Among 10 films with (010) faces, we want one whose electron affinity is 3.994 eV, within 0.100 eV. The electron affinity is calculated for each candidate in turn, with PBEsol in SIESTA. The geometries were taken as relaxed with r2SCAN, a different method from the one used for these results.

The band gap for each candidate is already known from earlier calculations:

| candidate | crystal structure | film | band gap (eV) |
|---|---|---|---|
| Zn2CdHg2Te5(010) | Imm2 | 8.9 Å | 1.2 |
| ZrHfO4(010) | Pc | 15.1 Å | 3.5 |
| SrSnS2(010) | P2_1/c | 17.5 Å | 1.5 |
| Na2HfZnO4(010) | C2/m | 7.8 Å | 1.7 |
| BaZnF4(010) | Cmc2_1 | 7.3 Å | 4.9 |
| AlGaIn4N6(010) | Cm | 15.3 Å | 0.7 |
| Zn5TeSeS3(010) | Imm2 | 3.9 Å | 2.2 |
| ScAlN2(010) | Cm | 15.2 Å | 2.7 |
| LaLuY2O6(010) | Cm | 3.6 Å | 3.0 |
| YSc2AlInN5(010) | Imm2 | 4.6 Å | 1.1 |

Within films with (010) faces, the electron affinity is mostly smaller when the band gap is larger, based on earlier results. We lean on that here.

The first candidate is ScAlN2(010), and its electron affinity comes out at 1.598 eV. We fell short, so the next pick has a smaller band gap. That is YSc2AlInN5(010), with 1.1 eV, giving 2.629 eV. Below target, so on to AlGaIn4N6(010), where the band gap is smaller (0.7 eV). It gives 4.361 eV. Summary of where the search ended: after three runs, the results and the guiding rule point to a band gap between 0.7 eV and 1.1 eV. None of the candidates we have not yet tried sits in that window. For reference, the nearest value we found was 4.361 eV, for AlGaIn4N6(010).